### Which biaxial strain in the (10-10) plane gives Si3Sn (P-3m1) the wanted volume per atom

The aim is the biaxial strain in the (10-10) plane at which the volume per atom of Si3Sn (P-3m1) comes to 23.750 Å³, within 0.030 Å³. The runs use PET-OMat-S in UPET 0.3.1. Calculations are available only at -1.5, -1, -0.5 and 0 %.

The search starts at 0 %, which gives 23.930 Å³. The current value is too high, and stretching a crystal usually gives it more volume. This points to -0.5 % as the next setting. It gives 23.755 Å³. That result meets the target of 23.750 Å³ within the tolerance. The search stops after two runs.